### The minimum direct gap of films with (100) faces: locating a target value

Calculations with r2SCAN in the unnamed plane-wave code are used to search 11 films with (100) faces for one with a minimum direct gap of 1.821 eV, within 0.100 eV. Only one candidate is calculated at a time. For each candidate, the mean nearest-neighbour distance has been calculated previously. These values are collected in the table.

```
candidate        crystal structure    film  mean nearest-neighbour distance (Å)
ZnCd2Te3(100)                 Imm2   4.5 Å                                 2.64
BaCdPF(100)                 P4/nmm   6.6 Å                                 2.56
PbSbS2Br(100)                 C2/m  20.5 Å                                 2.67
Al3In2P5(100)                 Imm2   8.0 Å                                 2.37
Y2ScInN4(100)                I-4m2  12.0 Å                                 2.28
Cd3Hg2SeS4(100)              I-4m2   4.2 Å                                 2.48
ZrTiO4(100)                   Pmma   5.8 Å                                 1.92
Ag2HgSiTe4(100)              I-42m   6.3 Å                                 2.57
GeSn4Te5(100)                   I4   4.9 Å                                 2.82
ScPO4(100)                     I-4  11.4 Å                                 1.59
La5As4P(100)                  Immm   8.6 Å                                 2.92
```

Earlier results for films with (100) faces show that those with a larger mean nearest-neighbour distance mostly have a smaller minimum direct gap. This is used to guide the choice of the next candidate.

1. The search is begun with GeSn4Te5(100), for which 0.574 eV is obtained.
2. Since the result falls short of the target, the next candidate should have a smaller mean nearest-neighbour distance. Al3In2P5(100) is chosen (2.37 Å), and 1.911 eV is obtained.

The crystal sought has thus been found, after two runs.